Aim: among 9 crystals of space group P-6m2, find one with a maximum zone-centre phonon frequency without LO shift of 453 cm⁻¹ (tolerance 20 cm⁻¹). Each candidate is calculated in turn with PET-OMAD-S, using UPET.

The table gives the mean atomic mass of every candidate, already known before the search.

| candidate | mean atomic mass (u) |
|---|---|
| HfTaCu2 | 121.63 |
| Sc2Pb2P2C | 82.61 |
| Li6BiP | 35.20 |
| Na3LiS4 | 25.52 |
| Ge2SnC | 69.00 |
| TiTaCu2 | 88.98 |
| ZrTaCu2 | 99.82 |
| HfAlRu3N3 | 68.84 |
| AuBiS2 | 117.52 |

In earlier results for crystals of space group P-6m2, a lower maximum zone-centre phonon frequency without LO shift was mostly found together with a higher mean atomic mass. This steers the choice.

Started with AuBiS2. Its maximum zone-centre phonon frequency without LO shift comes out at 405 cm⁻¹. Going to a lower mean atomic mass because the value is too low: ZrTaCu2, mean atomic mass 99.82 u, result 212 cm⁻¹. The result for ZrTaCu2 moved away from the target, against the rule of thumb, so mean atomic mass is not all that counts. Carrying on. Going to a lower mean atomic mass because the value is too low: HfAlRu3N3, mean atomic mass 68.84 u, result 637 cm⁻¹. The last two results, joined by a straight line, meet the target at a mean atomic mass of about 82.25 u. Of the remaining crystals, Sc2Pb2P2C (82.61 u) is closest. It gives 440 cm⁻¹. This crystal meets the target of 453 cm⁻¹. Search ended after four runs.